For MgTe (zinc blende), a volume per atom of 33.454 Å³ is wanted, with a tolerance of 0.010 Å³. The strain along [001] under uniaxial stress is changed from run to run, and the volume per atom is calculated each time with PBEsol in the unnamed code. It should be kept in mind that runs are possible at -1, 0, +1 and +2 % and at no other settings.

To begin with, a calculation is made at 0 %. It gives 33.367 Å³.

So far the result is too low. It is known that stretching a crystal usually gives it more volume. Accordingly, +2 % is tried next, and 33.486 Å³ is obtained.

A linear estimate from the last two runs puts the target at about +1.5 %. Since the nearest setting that can be used is +1 %, the next run is made there. It gives 33.426 Å³.

The search ends here without success. Between +1 % and +2 % there is no further setting, and the target of 33.454 Å³ is passed somewhere between their results, yet both lie outside the tolerance. +1 % gives the nearest value, 33.426 Å³. Interpolating linearly, about +1.5 % would be needed.